This search asks which biaxial strain in its plane gives FeBr2 (single layer) a maximum zone-centre phonon frequency without LO shift of 223.5 cm⁻¹, to within 0.8 cm⁻¹. Each step is a PBEsol calculation in GPAW 26.7.0. Only the settings 0, +1, +2 and +3 % are available for calculation.

Starting at 0 %, we get 239.8 cm⁻¹. No setting lies past the first one, and that first run gives a value that is too high. The search therefore turns to the remaining side and tries +1 %, which produces 234.4 cm⁻¹. A straight line through the last two runs reaches the target at about +3.0 %. The nearest available setting is +3 %, and it gives 223.5 cm⁻¹. This one is within the tolerance, and the search finishes.